For Sc3Co2Si3 (Cmcm), which pressure brings the mean nearest-neighbour distance to 2.4002 Å, within 0.0020 Å? We calculate it with PBEsol, using GPAW 26.7.0. The available runs are at 0, 2.5, 5 and 10 GPa only.

At 0 GPa the result is 2.4486 Å. We are too high at the moment. We know that pressure usually brings the atoms closer together. That points to 5 GPa, which gives 2.4225 Å. A linear estimate through the last two runs points to about 9.3 GPa. We run the nearest setting, 10 GPa, and obtain 2.3998 Å. That is within the tolerance, so the search stops here.